**Locating the strain along [0001] under uniaxial stress at which Ga4AsPN2 (P3m1) attains a required mean nearest-neighbour distance**

The aim here is to find the strain along [0001] under uniaxial stress for which Ga4AsPN2 (P3m1) has a mean nearest-neighbour distance of 2.1370 Å, to within 0.0007 Å. Calculations were carried out with MACE 0.3.16 at the MACE-MPA-0 level. Runs are available at 0, +0.75, +1.5 and +2.25 % and at no other settings.

The first run, at 0 %, gives 2.1326 Å.

The value obtained so far is too low. Since stretching a crystal usually moves its atoms apart, the next run was made at +0.75 %, which gives 2.1371 Å.

This lies within the tolerance, and the search ends here.

Interpolation between the calculated points suggests that exactly 2.1370 Å corresponds to approximately +0.733 %.